Using GPAW 26.7.0 and PBEsol, we look for the shear strain between [010] and [100] at which the calculated minimum direct gap of Al5GaSb6 (Pm) equals 0.801 eV, allowing a deviation of 0.006 eV. For this task, the runs have been set up at 0, +1.12, +2.25 and +3.38 % and at no other settings.

A first run at 0 % gives a value of 0.838 eV.

Since the first run already sat at an end of the range and came out too high, the search can only move the other way. +1.12 % gives 0.801 eV. Since the value now falls within the tolerance, no further runs are needed, and the search finishes after two runs.